Target: a mean nearest-neighbour distance of 2.273 Å ± 0.001 Å for LaLuO3 (P3m1). Parameter varied: strain along [0001] under uniaxial stress. Method: PBEsol, VASP 6.6.1. Calculations can be carried out at the following settings only: -1, 0, +1 and +2 %.

Run 1, at 0 %, gives 2.270 Å.
At this stage the result is too low, and stretching a crystal usually moves its atoms apart. Setting +2 % is therefore run next. It gives 2.277 Å.
A straight line through the last two runs reaches the target at about +0.9 %. The nearest available setting is +1 %, which gives 2.273 Å.
This is within the tolerance, and the search ends.